This section determines the biaxial strain in the (0001) plane required for GaBPN (P3m1) to reach a phonon-limited hole mobility at 300 K of 163.1 cm²/(V s) within 4.0 cm²/(V s). All runs were performed in Quantum ESPRESSO at the PBEsol level. For the mobility, the bands were fitted to HSE06 in VASP, and the electron–phonon couplings come from a GGA in Quantum ESPRESSO. Calculations are available only at -3, -1.5, 0, +1.5 and +3 %.

Starting at 0 % gave 206.8 cm²/(V s). As the result lies above the target and the trend is not yet known, a second point was calculated at −1.5 %, with the result 225.7 cm²/(V s). From a straight line through the last two points, the target is expected at approximately +3.5 %, so the nearest available setting, +3 %, was used next, giving 165.8 cm²/(V s). The required value of 163.1 cm²/(V s) is reproduced within the tolerance. No further settings were tried.